### Finding the biaxial strain in the (10-10) plane that gives K5AuAs2 (P6_3/mmc) the band gap we want

We want to find the biaxial strain in the (10-10) plane at which K5AuAs2 (P6_3/mmc) has a band gap of 0.94 eV, give or take 0.01 eV. To get there, we run HSE06@PBE in GPAW. All structures had already been relaxed with PBEsol before these calculations. Keep in mind that the choices are -0.8, 0, +0.8 and +1.6 %. We can't do a run at any other setting.

We start at 0 % and get 1.02 eV. That's too high, and from one run we can't tell which way to go, so we try +0.8 %. It gives 0.97 eV. From a straight line through the last two runs, the target should be around +1.28 %. We run at +1.6 %, the nearest available setting, and get 0.92 eV. The target of 0.94 eV lies between the results for +0.8 % and +1.6 %, which are neighbouring settings, but neither one is within the tolerance. The closer of the two is +1.6 %, at 0.92 eV. A straight line between the two results would hit the target at about +1.28 %.